This search looks for the pressure at which the band gap of LiBr (rock salt) equals 5.331 eV within 0.040 eV. Each run is a PW91 calculation in Quantum ESPRESSO 7.5. Runs are possible at 0, 1.5, 3 and 6 GPa, and at no settings outside this list.

Starting at 0 GPa, I get 4.910 eV. Because the first run, at the end of the range, gave a value that was too low, I could only move in one direction. I chose 3 GPa and obtained 5.348 eV. That is within the tolerance, so the search stops here. If I interpolate between the runs, exactly 5.331 eV corresponds to roughly 2.88 GPa.